Out of 14 crystals that contain sulfur, which one has a band gap of 3.194 eV, within 0.100 eV? We calculate band gap one candidate at a time with PBEsol+D3(BJ) in GPAW.

Here is the formation energy of each candidate, from earlier calculations:

\begin{tabular}{lrr}
\hline
candidate & structure & formation energy (eV/atom) \\
\hline
Li2Ga2TeS3 & C2 & -0.9608 \\
KGaSO & Pmm2 & -1.3152 \\
Li2S & antifluorite & -1.4628 \\
HgPbS2 & R-3m & -0.4224 \\
Ga2Cu2TeS3 & C2 & -0.5151 \\
CdHgS2 & R3m & -0.4677 \\
Zn2SeS & P-4m2 & -0.7328 \\
SeS3 & Im-3m & 0.1318 \\
Zn2SeS & R3m & -0.7300 \\
Ga8Te2Se3S3 & P3m1 & -0.4979 \\
Ga2Au2TeS3 & C2 & -0.3425 \\
Zn3SeS2 & P6\_3mc & -0.7731 \\
CdHgS2 & P-4m2 & -0.4674 \\
Se3S & Im-3m & 0.0982 \\
\hline
\end{tabular}

For crystals that contain sulfur, a higher formation energy has mostly gone with a smaller band gap in earlier results, so that's a useful guide here. We begin with Li2Ga2TeS3 and get a band gap of 2.533 eV. Since the result is below the target, we pick KGaSO with its lower formation energy of -1.3152 eV/atom. That gives 0.000 eV. So KGaSO took us further from the target, even though formation energy said otherwise. Formation energy is only a rough guide, and the search continues. Since the result is below the target, we pick Li2S with its lower formation energy of -1.4628 eV/atom. That gives 3.159 eV. So this is the crystal we were looking for.